Among 10 crystals of space group I4/mcm, we seek one with an effective hole mass of 0.550 mₑ within 0.040 mₑ. The effective hole mass is calculated for one candidate at a time with PBE in VASP 6.6.1. For each candidate, the band gap has been determined in earlier calculations. These values are collected below.

| candidate | band gap (eV) |
|---|---|
| KInTe2 | 1.00 |
| NaGaSe2 | 1.60 |
| SrZrO3 | 3.64 |
| InTlTe2 | 0.58 |
| InTlSe2 | 0.75 |
| LiInTe2 | 0.43 |
| AlBiO3 | 1.55 |
| RbInTe2 | 1.12 |
| NaInTe2 | 0.61 |
| LaLuO3 | 3.02 |

The choice of the next candidate is informed by earlier results for crystals of space group I4/mcm, in which the effective hole mass tends to be larger where the band gap is larger.

1. The initial candidate, RbInTe2, returns an effective hole mass of 0.742 mₑ.
2. With the result too high, InTlSe2 is selected for its smaller band gap (0.75 eV). Its calculated value is 0.552 mₑ.

This crystal is therefore the one sought, and the search ends after two runs.